Using VASP 6.6.1 with rVV10, we calculate the minimum direct gap of 11 crystals of space group R3m one by one until one comes to 0.60 eV, within 0.08 eV. Earlier calculations give the volume per atom of each candidate:

```
candidate  volume per atom (Å³)
LiAsO3                   14.682
Al2SbAs                  27.274
ScZnGaO4                 11.804
GeBiSbS4                 24.829
ScSbSe3                  26.449
SnBiSbS4                 25.914
LiPO3                    14.900
GaSe                     25.722
Al2In2BN5                11.971
LiNO3                    10.901
MoTe2                    26.777
```

Candidates are chosen using a trend seen in earlier results for crystals of space group R3m. Those with a larger volume per atom mostly show a smaller minimum direct gap.

The calculation for Al2SbAs, the first candidate, yields a minimum direct gap of 0.19 eV.

Since the value is below the target, we turn to GeBiSbS4, with a smaller volume per atom of 24.829 Å³. It returns 0.26 eV.

A linear estimate from the last two results gives a volume per atom of about 12.953 Å³. The closest remaining candidate is Al2In2BN5, at 11.971 Å³, which yields 0.58 eV.

The result is close enough to 0.60 eV, and this crystal completes the search.